The question is at which pressure the lattice parameter a of Y3Si6N11 (P4bm) reaches 9.8054 Å, within 0.0070 Å. We answer it with PET-OMAD-S calculations in UPET. The set of possible runs is limited to 0, 1.5, 3 and 4.5 GPa.

So first we try 0 GPa. That gives 9.8908 Å. The current value is too high. It is known that pressure usually shortens the lattice parameters. Following that, the next setting is 3 GPa, with a result of 9.8208 Å. That step went the right way, but not far enough, so we go further, to 4.5 GPa. It gives 9.7862 Å. Between 3 GPa and 4.5 GPa there is no other setting to try, and the target of 9.8054 Å lies between their results. Neither is within the tolerance. The best we have is 3 GPa, with 9.8208 Å. A straight-line interpolation suggests the target would sit near 3.7 GPa.